Strain along [001] under uniaxial stress as a means to set the volume per atom of Bi3Sb (Pm)

PBEsol calculations with VASP 6.6.1 locate the strain along [001] under uniaxial stress giving Bi3Sb (Pm) a volume per atom of 34.1 Å³ (tolerance 0.1 Å³). Calculations are available only at 0, +0.75, +1.5 and +2.25 %.

At 0 %, the result is 33.6 Å³. The value is too low. Since stretching a crystal usually gives it more volume, the next setting is +0.75 %, which gives 33.8 Å³.

The last step did not go far enough. The next run, at +1.5 %, gives 33.9 Å³. The step went the right way but not far enough, so +2.25 % follows. It gives 34.1 Å³. The result lies within tolerance, so the search stops after four runs.